### Which of the crystals that contain zinc has the wanted band gap

The task was to find a crystal with a band gap of 1.101 eV, within 0.050 eV, among 10 crystals that contain zinc. Calculations used PW91 in GPAW 26.7.0, one crystal after another.

The table shows the formation energy of the candidates, as found in earlier calculations.

| candidate | structure | formation energy (eV/atom) |
|---|---|---|
| ZnHgSiSe4 | I-4 | −0.456 |
| Y2ZnCu | Heusler | −0.315 |
| MgZn3O4 | Pm-3m | −1.686 |
| CaZn2Ga2 | P4/nmm | −0.347 |
| ZnSe | rock salt | −0.419 |
| ScZn2Ni | Heusler | −0.326 |
| ZnSe | NiAs type | −0.406 |
| Mg3ZnSe4 | P-6m2 | −1.060 |
| Mg3ZnO4 | Pm-3m | −2.406 |
| Zn3CdO4 | Amm2 | −1.314 |

The choice followed earlier results for crystals that contain zinc. In these, the band gap was mostly smaller where the formation energy was higher.

The first candidate was ScZn2Ni. Its band gap came out as 0.000 eV.

Too low. The next candidate needed a lower formation energy. Zn3CdO4 had −1.314 eV/atom and gave 0.369 eV.

That was too low. So a crystal with a lower formation energy came next: MgZn3O4, with −1.686 eV/atom. It gave 1.102 eV.

That was within the tolerance, so this crystal was the one sought. No more crystals were tried.